This page follows a search among 10 crystals of two elements for a density of 9.814 g/cm³, within 0.300 g/cm³. Each candidate gets its own LAK calculation in VASP. For each candidate we already know the mean atomic mass, as listed below.

```
candidate    structure  mean atomic mass (u)
Ti3In            Fm-3m                 64.61
HoBi         CsCl type                186.95
PbTe         rock salt                167.40
HfOs         CsCl type                184.36
FeSi2           P4/mmm                 37.34
TaCo3       Cu3Au type                 89.44
NiTc           WC type                 77.85
MgSi              Cmcm                 26.20
ZrTi            P4/mmm                 69.55
TiSe       zinc blende                 63.42
```

Earlier results for crystals of two elements suggest a rule of thumb. If the mean atomic mass is higher, the density is mostly higher as well, and this steers the search.

We begin with PbTe and obtain a density of 7.358 g/cm³.

The result is too low. Next comes HoBi, whose mean atomic mass is higher at 186.95 u, and it yields 9.714 g/cm³.

HoBi gives 9.714 g/cm³ and so meets the target of 9.814 g/cm³.